**Screening of films with (010) faces for a target electron affinity**

It is to be found which of 10 films with (010) faces reaches an electron affinity of 1.53 eV to within 0.05 eV. For this, PBE+D3(BJ) calculations in GPAW are run on one candidate at a time. The structures used here had been relaxed beforehand with PBEsol. The band gap of each candidate, as known from earlier calculations, is listed in the following table.

```
candidate         crystal structure    film  band gap (eV)
MgGeAs2(010)                 Pna2_1  12.6 Å            1.1
AlGa2N3(010)                   Imm2   9.5 Å            2.1
AlIn4Sb3As2(010)                 Cm   6.7 Å            0.3
AlGaInP3(010)                  Imm2   5.9 Å            0.4
AlGaInSb3(010)                 Imm2   4.4 Å            0.9
Sb4Te5Se(010)                    Cm   8.5 Å            0.8
BiSb3Te5Se(010)                  Cm   8.5 Å            0.8
Ge2N2O(010)                  Cmc2_1  11.6 Å            1.9
NaHO(010)                    P2_1/m   8.4 Å            2.7
Sn2PbO3(010)                 P2_1/m   7.9 Å            1.0
```

Earlier results for films with (010) faces show that those with a larger band gap mostly have a smaller electron affinity. This trend is used to guide the choice of candidates.

A first calculation was made for AlIn4Sb3As2(010), giving 4.39 eV. That is too high, so the next candidate should have a larger band gap: NaHO(010), with a band gap of 2.7 eV. It gives 1.53 eV. Since this crystal meets the target, it is taken as the result of the search, which required two runs.